Search across 14 crystals of two elements. Target cohesive energy: 4.344 eV/atom ± 0.100 eV/atom. Each candidate is run with PBEsol in VASP 6.6.1. Before this step, each structure was relaxed with r2SCAN. The table lists the known mean atomic mass of each candidate.

| candidate | mean atomic mass (u) |
|---|---|
| MgC2 (P4_2/mnm) | 16 |
| ZnTe (zinc blende) | 96 |
| AlSb (wurtzite) | 74 |
| AlN (zinc blende) | 20 |
| AlP (wurtzite) | 29 |
| CaTe (NiAs type) | 84 |
| GaAs (zinc blende) | 72 |
| BSb (wurtzite) | 66 |
| GaP (zinc blende) | 50 |
| BaSb (P-6m2) | 130 |
| AlN (R3m) | 20 |
| InP (zinc blende) | 73 |
| SiN (Pnnm) | 21 |
| SiS2 (rutile) | 31 |

The choice follows a trend seen before in crystals of two elements. A higher mean atomic mass there mostly means a lower cohesive energy. Run 1, AlN (zinc blende): 6.081 eV/atom. The result is above target, so AlSb, with a higher mean atomic mass of 74 u, is next. It gives 3.573 eV/atom. Line through the last two results: mean atomic mass ≈ 57 u. Nearest candidate left is GaP at 50 u. It gives 3.890 eV/atom. This lies below the target. A crystal with a lower mean atomic mass is tried next: SiS2, at 31 u. The result is 4.293 eV/atom. Target met. This crystal ends the search after four runs.